## Finding the biaxial strain in the (001) plane that gives CdHgBr4 (P-4m2) a chosen band gap

The question here is at which biaxial strain in the (001) plane the band gap of CdHgBr4 (P-4m2) reaches 2.629 eV, to within 0.006 eV. We answer it with HSE06 calculations in PySCF. Before these calculations, the structures had been relaxed with another method, PBE+D3(BJ). The calculations can only be run at the following settings: -1, 0, +1 and +2 %.

At +1 %, the starting point, the calculation yields 2.618 eV.
The value is below the target. With only one point we cannot yet say in which direction to move, so we try +2 % next and get 2.583 eV.
That moved us away from the target. We therefore go to the other side, to -1 %, and get 2.667 eV.
The last two runs define a straight line, and it meets the target at about +0.4 %. Since 0 % is the nearest setting we can use, we run there and find 2.646 eV.
No available setting gives a result within the tolerance. The neighbouring settings 0 % and +1 % bracket the target of 2.629 eV, yet both miss it. Of the two, +1 % comes closest, at 2.618 eV. Interpolating linearly between them, we would expect the target near +0.6 %.

For reference, all of these runs are collected in the following table, in the order they were carried out.

| strain (%) | band gap (eV) |
|---|---|
| 1 | 2.618 |
| 2 | 2.583 |
| -1 | 2.667 |
| 0 | 2.646 |